**Which of the films with (100) faces has the wanted ionisation energy**

The task is to find, among 10 films with (100) faces, one whose ionisation energy is 5.4 eV within 0.1 eV. The ionisation energy comes from SCAN calculations in GPAW, run for one candidate at a time. These runs start from structures that had already been relaxed with PBE. Earlier calculations already provide the band gap of all candidates:

<table>
<tr><th>candidate</th><th>crystal structure</th><th>film</th><th>band gap (eV)</th></tr>
<tr><td>AlGa4P5(100)</td><td>Imm2</td><td>7.8 Å</td><td>1.6</td></tr>
<tr><td>GaIn2N3(100)</td><td>I-4m2</td><td>5.2 Å</td><td>0.6</td></tr>
<tr><td>GeSn(100)</td><td>Pmm2</td><td>11.0 Å, H-capped</td><td>0.3</td></tr>
<tr><td>Ga2O3(100)</td><td>C2/m</td><td>18.2 Å</td><td>2.5</td></tr>
<tr><td>Al2Ga3As5(100)</td><td>Imm2</td><td>6.1 Å</td><td>0.5</td></tr>
<tr><td>LiAgF2(100)</td><td>Pmn2_1</td><td>9.4 Å</td><td>1.5</td></tr>
<tr><td>TiO2(100)</td><td>C2/m</td><td>11.7 Å</td><td>3.2</td></tr>
<tr><td>Si3Ge2Sn(100)</td><td>Imm2</td><td>8.1 Å, H-capped</td><td>1.1</td></tr>
<tr><td>GaAlP2(100)</td><td>P-4m2</td><td>17.5 Å</td><td>1.4</td></tr>
<tr><td>Ga2AsP(100)</td><td>C2/m</td><td>13.1 Å</td><td>0.3</td></tr>
</table>

For films with (100) faces, earlier results link a larger band gap to a higher ionisation energy in most cases. This is used to pick the next candidate. I started with Ga2AsP(100) and got an ionisation energy of 4.8 eV. Since the value falls short, a candidate with a larger band gap comes next. That is GaIn2N3(100) (0.6 eV), which gives 5.4 eV. This is close enough to 5.4 eV, and the search ends here after two runs.